**Tuning the lattice parameter c of H6C14SN2OF2 (P-1) by pressure**

To find the pressure that brings the lattice parameter c of H6C14SN2OF2 (P-1) to 11.6125 Å (within 0.0300 Å), a series of PET-MAD-S 1.6+D3(BJ) calculations was run in UPET 0.3.1. Runs are available only at 0, 1, 2, 3 and 4 GPa.

The first run, at 0 GPa, gives 11.8207 Å. At this stage the value is too high. Given that pressure usually shortens the lattice parameters, 1 GPa is the setting to try. It returns 11.5932 Å. This lies within tolerance of the target of 11.6125 Å, and the search ends after two runs.